Aim of these runs: find the biaxial strain in the (0001) plane at which the band gap of MgZnTe2 (P3m1) comes to 1.81 eV within 0.02 eV. Method: GLLB-SC, program: GPAW 26.7.0. The structures were relaxed beforehand with PBE, not with the method used here. The settings available to me are -1, 0, +1 and +2 %, and no others.

I start at 0 %, which gives 2.06 eV. The value is above the target, but one point is not enough to know which way to go. At +2 % I get 1.80 eV. The result matches the target of 1.81 eV closely enough, so I end the search.